Search over pressure for a set Fermi velocity of In (I4/mmm)

The question is which pressure brings the Fermi velocity of In (I4/mmm) to 15.24 ×10⁵ m/s, within 0.02 ×10⁵ m/s. Calculations with PBEsol in the unnamed plane-wave code answer it. The set of possible settings is limited to 0, 0.5, 1 and 1.5 GPa.

Run one is at 1 GPa. It gives 15.36 ×10⁵ m/s.

Too high. A probe at 0 GPa is needed to find the direction. It yields 15.11 ×10⁵ m/s.

The linear estimate from the last two runs is about 0.52 GPa. The closest setting on offer is 0.5 GPa. The result is 15.24 ×10⁵ m/s.

At 0.5 GPa, the result is 15.24 ×10⁵ m/s. This meets the target of 15.24 ×10⁵ m/s. The search took three runs.